Among 11 crystals of space group Pm-3m that contain oxygen, the aim is one with a density of 4.943 g/cm³, within 0.100 g/cm³. Candidates are calculated one after another with PBE+D3(BJ) in CP2K 2026.2. The candidates and their known mean atomic masses are as follows.

| candidate | mean atomic mass (u) |
|---|---|
| Ba3PbO | 127.0 |
| K3AuO | 66.1 |
| SrCd3O4 | 61.1 |
| Ca3PbO | 68.7 |
| K3IO | 52.0 |
| K3BrO | 42.6 |
| Sr3SnO | 79.5 |
| Sr3PbO | 97.2 |
| Mg3ZnO4 | 25.3 |
| Mg4SO3 | 22.2 |
| K8SeO3 | 36.6 |

Among crystals of space group Pm-3m that contain oxygen, a higher mean atomic mass has mostly gone with a higher density in earlier results. That guided the choice here.

1. The first candidate is K3BrO, with a density of 2.541 g/cm³.
2. The result is below the target, so I took Sr3PbO, with a higher mean atomic mass of 97.2 u. It gives 5.800 g/cm³.
3. A linear estimate through the last two results puts the mean atomic mass at about 82.8 u. The nearest remaining crystal, Sr3SnO at 79.5 u, gives 4.904 g/cm³.

This is the crystal in question. The search is finished after three runs.